The target is an effective hole mass of 0.931 mₑ for SiS2 (I-42d), with a tolerance of 0.008 mₑ. The setting to be varied is the pressure. All runs use LDA in ABINIT 10.8.3. Before these calculations, all structures were relaxed with HSE06. Only the settings 0, 1.5, 3 and 6 GPa can be computed. Values between them are not available.

At 0 GPa, the starting point, the value is 1.121 mₑ. The value from the first run is too high. That run used the outermost setting, so nothing lies further in that direction. We therefore turn to 3 GPa, and obtain 0.947 mₑ. The step was in the right direction but too small. The next setting is 6 GPa. There the value is 0.926 mₑ. This is within the tolerance. No further run is needed.